Goal: among 12 films with (110) faces, find one with a density of states near the Fermi level of 1.43 states/eV per atom within 0.03 states/eV per atom. The density of states near the Fermi level is computed with AM05 in SIESTA 5.4.2 for one candidate after another. From earlier calculations I already have the mean nearest-neighbour distance of every candidate. They are listed here.

| candidate | crystal structure | film | mean nearest-neighbour distance (Å) |
|---|---|---|---|
| MnCoNiPd(110) | Pmm2 | 6.5 Å | 2.4316 |
| NiSiGe(110) | – | 8 Å, Si at the surface | 2.3563 |
| FeNi(110) | P4/mmm | 8.7 Å | 2.4337 |
| La2ZnCd(110) | – | 11 Å, Zn at the surface | 3.1767 |
| InP(110) | – | 8 Å, In at the surface | 2.6259 |
| FeNi2SiGe2(110) | – | 8 Å, Fe at the surface | 2.3256 |
| AlRu(110) | CsCl type | 10.5 Å | 2.5633 |
| LiSc(110) | P4/mmm | 12.5 Å | 2.9527 |
| YSc2N3(110) | I4/mmm | 9.3 Å | 2.2089 |
| VFe(110) | CsCl type | 8.0 Å | 2.3708 |
| La2CdHg(110) | – | 11 Å, Hg at the surface | 3.2170 |
| AlInP2(110) | – | 8 Å, Al at the surface | 2.4894 |

I picked the candidate using earlier results for films with (110) faces, where the density of states near the Fermi level is mostly higher when the mean nearest-neighbour distance is larger. For FeNi2SiGe2(110), the first candidate, I get 0.63 states/eV per atom. That is too low, so the next candidate should have a larger mean nearest-neighbour distance. I chose LiSc(110), whose mean nearest-neighbour distance is 2.9527 Å. It gives 1.44 states/eV per atom. The result meets the target value 1.43 states/eV per atom, so this is the crystal I was looking for.